### Screening crystals of two elements for a target c-axis thermal expansion coefficient at 300 K

The search covers 16 crystals of two elements, and ends when a candidate with a c-axis thermal expansion coefficient at 300 K of 2.84 ×10⁻⁶/K, within 0.30 ×10⁻⁶/K, is found. Each r2SCAN calculation is done in VASP. Earlier calculations give the following Debye temperature for the candidates:

| candidate | structure | elastic Debye temperature (K) |
|---|---|---|
| SiO2 | P3_221 | 572.9 |
| AlN | R3m | 968.5 |
| GaN | wurtzite | 637.8 |
| InAs | wurtzite | 246.0 |
| MoSi2 | P6_222 | 706.9 |
| SiC | wurtzite | 1191.4 |
| SiGe | P-3m1 | 474.7 |
| HgS | P3_221 | 136.4 |
| TiSe | WC type | 479.4 |
| GaP | wurtzite | 453.2 |
| MoP | WC type | 607.3 |
| GaSb | R-3m | 260.0 |
| BeO | P4_2/mnm | 1180.4 |
| SiGe | P-6m2 | 467.6 |
| SiO2 | I-42d | 504.0 |
| TaRh | P4/mmm | 322.2 |

For crystals of two elements, previous results suggest that the c-axis thermal expansion coefficient at 300 K is mostly smaller when the Debye temperature is higher, and the candidates are chosen with this in mind. The first candidate is SiO2 (I-42d), with a c-axis thermal expansion coefficient at 300 K of -1.77 ×10⁻⁶/K. As the result is too low, the search moves to a lower Debye temperature, choosing InAs (246.0 K). This gives 5.48 ×10⁻⁶/K. The last two results, joined by a straight line, reach the target at a Debye temperature of approximately 339.9 K. The next candidate is therefore TaRh (322.2 K), giving 2.91 ×10⁻⁶/K. At 2.91 ×10⁻⁶/K, TaRh falls within the tolerance, and the search ends after three runs.